Target: an in-plane stress of -2.2 GPa (within 0.2 GPa) for HgSe (zinc blende). The biaxial strain in the (111) plane is varied and each setting is calculated with Stillinger-Weber in LAMMPS. Calculations are available only at -2.4, -1.2, +1.2 and +2.4 %.

First run: +2.4 %, giving 2.0 GPa.

The current result is too high, and more stretching needs more tensile stress. The search therefore moves to +1.2 %. This gives 1.0 GPa.

The last two results, joined by a straight line, point to about -2.6 %. At -2.4 %, the nearest setting, the result is -2.2 GPa.

This satisfies the tolerance. No more settings are tried.

In the following table, the runs are listed in the order in which they were carried out.

\begin{tabular}{lr}
\hline
strain (\%) & in-plane stress (GPa) \\
\hline
2.4 & 2.0 \\
1.2 & 1.0 \\
-2.4 & -2.2 \\
\hline
\end{tabular}